I want the biaxial strain in the (001) plane that brings the in-plane stress of CsMn2P2 (I4/mmm) to 0.88 GPa, within 0.20 GPa, and I find it through PBEsol calculations in GPAW. The available settings are -1.6, -0.8, +0.8 and +1.6 %. I cannot run the calculation at any other value.

The run at +1.6 % comes first and gives 1.87 GPa. At this point the result was too high. It is known that more stretching needs more tensile stress, so the next run used +0.8 % and gave 0.97 GPa. With that, the target is met and no further runs are needed.